## Searching films that contain indium for a given band gap

In this exercise I search 9 films that contain indium for a band gap of 1.40 eV, within 0.05 eV, calculating one candidate at a time with PBEsol in Quantum ESPRESSO 7.5.

From earlier calculations I already know the mean nearest-neighbour distance of every candidate:

```
candidate,crystal structure,film,mean nearest-neighbour distance (Å)
In5Sb2As3(100),I-4m2,4.4 Å,2.652
Al3In2As3P2(11-20),R3m,8.1 Å,2.418
Ga3InP4(010),Cm,5.9 Å,2.359
Al2In(0001),–,"8 Å, Al at the surface",3.044
Y2ScInN4(110),P4mm,7.1 Å,2.262
GaInSbN(11-20),P3m1,3.9 Å,2.084
InAg(11-20),WC type,6.3 Å,2.773
In3As2P(11-20),P3m1,8.5 Å,2.572
InCuSe2(11-20),P3m1,6.1 Å,2.433
```

I choose the candidates using a trend from earlier results: among films that contain indium, the band gap is mostly smaller where the mean nearest-neighbour distance is larger.

1. Starting with Al2In(0001), I find 0.00 eV.
2. This is too low, so I take a crystal with a smaller mean nearest-neighbour distance next: Y2ScInN4(110), whose mean nearest-neighbour distance is 2.262 Å. It gives 1.03 eV.
3. Too low. The next candidate should have a smaller mean nearest-neighbour distance, so I pick GaInSbN(11-20) (2.084 Å), which gives 1.37 eV.

That fits 1.40 eV within the tolerance, and the search ends after three runs.